Using PBE in VASP 6.6.1, I searched for the share of Zn replaced by Mg that gives Zn4TeS3 (Amm2) a mean nearest-neighbour distance of 2.49 Å, within 0.01 Å. I can give results for 0, 25, 50, 75 and 100 % only, since these are the settings at which runs are possible.

My first run is at 50 % and yields 2.45 Å.

The result lies below the target, but the direction is not yet clear from one run, so I try 25 %. That gives 2.41 Å.

A linear estimate gives about 75 %. The nearest setting to that is 75 %, where the result is 2.46 Å.

The last step helped but not enough, so I go on to 100 %, which gives 2.51 Å.

None of the available settings gives a result within the tolerance. The target of 2.49 Å sits between the values for 75 % and 100 %, which are neighbours. Of the two, 100 % is closer, at 2.51 Å. Drawing a straight line between them, I estimate the target at about 90 %.